Target: a density of 5.2 g/cm³ for CdCl2 (R-3m), within 0.1 g/cm³. The setting varied is share of Cl replaced by Br, and the density is calculated with PBE+D3(BJ) using VASP 6.6.1. Runs are available only at 0, 33.3, 50, 83.3 and 100 %.

At 0 %, the starting point, the result is 4.1 g/cm³. Run one was made at the end of the range and returned too low a value. That leaves settings on one side only. 33.3 % comes next and gives 4.4 g/cm³. Right direction, but short of the target. Going on to 83.3 % gives 5.0 g/cm³. A straight line through the last two runs reaches the target at about 100 %. The nearest available setting is 100 %, which gives 5.2 g/cm³. That is within tolerance of the target, so the search stops here.